We look for a crystal among 9 crystals that contain selenium whose minimum optical phonon frequency is 37 cm⁻¹, to within 1 cm⁻¹. Candidates are calculated one by one with PET-OMAD-S+D3(BJ) in UPET. Earlier calculations provide the volume per atom for all candidates. They are collected here.

```
candidate    structure  volume per atom (Å³)
ZnCd3Se4          P2_1                25.718
MoSeS            P-6m2                17.406
Zn3Te2Se          P3m1                25.196
MoTeSe           P-3m1                20.735
Ga2Cu2SeS3          C2                18.431
Mg5Te3Se2        I-4m2                29.168
BiSb3Te2Se4        R3m                26.837
ZnCdSe2           P3m1                24.371
Cd5Te3Se2        I-4m2                30.597
```

In earlier results for crystals that contain selenium, the minimum optical phonon frequency was mostly lower when the volume per atom was larger. The next candidate is chosen with this in mind.

1. First we calculate ZnCd3Se4, which gives 29 cm⁻¹.
2. The value lies below the target. The next candidate, ZnCdSe2, has a smaller volume per atom of 24.371 Å³ and yields 37 cm⁻¹.

This is the crystal we were looking for, and the search ends here.